### Searching among films with (11-20) faces that contain bismuth for a target minimum direct gap

The aim here is to identify, among 11 films with (11-20) faces that contain bismuth, a crystal whose minimum direct gap equals 1.12 eV within 0.06 eV. Candidates are calculated one after another with PBEsol in the unnamed code. Earlier calculations provide the mean nearest-neighbour distance for every candidate, as given in the following table.

| candidate | crystal structure | film | mean nearest-neighbour distance (Å) |
|---|---|---|---|
| SrBiSbO6(11-20) | P312 | 5.4 Å | 2.0007 |
| GaInBiAs(11-20) | R3m | 4.4 Å | 2.5373 |
| Sr2ScBiO6(11-20) | R-3 | 8.7 Å | 2.1021 |
| InBiO3(11-20) | R3c | 8.8 Å | 2.1251 |
| K2ZnCdBi2(11-20) | P-6m2 | 7.2 Å | 2.9525 |
| BaAgBi(11-20) | P6_3/mmc | 4.9 Å | 2.9489 |
| Sc2BiP(11-20) | P6_3/mmc | 3.8 Å | 2.6188 |
| Ba2Ag2BiP(11-20) | P-6m2 | 4.7 Å | 2.7846 |
| NaBiS2(11-20) | R-3m | 8.1 Å | 2.6213 |
| AlGaBi2(11-20) | P3m1 | 4.5 Å | 2.7037 |
| TlBiTe2(11-20) | R-3m | 9.0 Å | 3.0106 |

In earlier results for films with (11-20) faces that contain bismuth, the mean nearest-neighbour distance and the minimum direct gap mostly move in opposite directions, those with a larger mean nearest-neighbour distance having a smaller minimum direct gap. This serves as a guide to the choice.

1. InBiO3(11-20) is calculated first and gives 2.07 eV.
2. The result lies above the target. A candidate with a larger mean nearest-neighbour distance is therefore selected, namely AlGaBi2(11-20), at 2.7037 Å, and its calculation yields 1.16 eV.

Accordingly, this is the crystal that was looked for, and no further candidates need be examined.